Search over pressure for a chosen volume per atom of MgTi2NiO6 (R3)

This search looks for the pressure at which the volume per atom of MgTi2NiO6 (R3) equals 9.64 Å³ within 0.02 Å³. Each run is a PBEsol calculation in VASP 6.6.1. The available settings are 0, 2.5, 5 and 7.5 GPa. I cannot run the calculation at any other value.

Starting at 5 GPa, I get 9.75 Å³.

The value so far is too high. Since pressure lowers the volume per atom, I moved to 7.5 GPa, which gave 9.63 Å³.

That is within the tolerance, so the search stops here.